Aim: among 8 crystals of space group Amm2, find one with an effective hole mass of 0.160 mₑ (tolerance 0.030 mₑ). Each candidate is calculated in turn with LDA, using GPAW 26.7.0. Structures were relaxed beforehand with r2SCAN. Earlier calculations already give the band gap of every candidate. Listed below.

| candidate | band gap (eV) |
|---|---|
| Ga4As3P | 0.58 |
| Al4AsP3 | 1.27 |
| AlGa2InP4 | 1.19 |
| GaIn3P4 | 0.38 |
| Al4SbAs3 | 0.68 |
| Sc2AlGaAs4 | 0.46 |
| Al4Sb3As | 0.40 |
| HfTiAl4O10 | 3.12 |

Guide for the search: among crystals of space group Amm2, the band gap and the effective hole mass have mostly risen together in earlier results, a larger band gap going with a larger effective hole mass.

Run 1: GaIn3P4, with an effective hole mass of 0.108 mₑ.

Since the last result is too low, tried Sc2AlGaAs4 (a larger band gap, 0.46 eV) and got 0.796 mₑ.

That is above the target. Moved to a smaller band gap with Al4Sb3As, at 0.40 eV. Result: 0.178 mₑ.

This is the crystal sought (target 0.160 mₑ). Search stopped after three runs.